## A volume per atom to order: choosing from crystals that contain tantalum

Among 12 crystals that contain tantalum, I looked for a volume per atom of 10.56 Å³ to within 0.20 Å³, calculating one candidate at a time with HSE06 in the unnamed plane-wave code.

Each candidate's mean atomic mass was available before the search:

| candidate | mean atomic mass (u) |
|---|---|
| TaRuN (P4/nmm) | 99 |
| Ba2TaBiO6 (Fm-3m) | 76 |
| TaAlN (P4/nmm) | 74 |
| TaNbAl10Pt4 (Cmmm) | 83 |
| ZrHfTa2Si2 (Fmm2) | 115 |
| TaRuGe (P-6m2) | 118 |
| Hf3TaSiC (Aem2) | 126 |
| Ti2TaPd3Ge3 (Amm2) | 90 |
| LiTaO3 (R3c) | 47 |
| TaGaO4 (P2/c) | 52 |
| Ti2TaGe6 (C222) | 79 |
| TaNb4C2N3 (P-6m2) | 62 |

Earlier results for crystals that contain tantalum show that those with a higher mean atomic mass mostly have a larger volume per atom, and I used this to guide my choice.

I started with Ba2TaBiO6, which gives 15.86 Å³. Since the value is too high, I chose LiTaO3, with a mean atomic mass of 47 u, which is lower. The result is 10.51 Å³. That value is what I was looking for, so the search ends with this crystal.